### Finding the share of Mg replaced by Zn that gives MgO (rock salt) the wanted entropy at 298 K

To find the share of Mg replaced by Zn that brings the entropy at 298 K of MgO (rock salt) to 18.90 J/(K·mol of atoms), within a tolerance of 0.50 J/(K·mol of atoms), a sequence of PBEsol calculations was run with VASP. Because runs can be performed only at 0, 25, 50, 75 and 100 %, the discussion that follows is confined to these settings.

At 25 %, the initial calculation yields 16.20 J/(K·mol of atoms). Being too low, the value calls for a second run to find the direction, and at 0 % this yields 13.69 J/(K·mol of atoms). Drawing a straight line through the last two points suggests roughly 52 %, so the run is made at the nearest setting, 50 %, which yields 18.76 J/(K·mol of atoms). This value is within the tolerance of the target, so no further runs were needed, and the search was complete after three runs.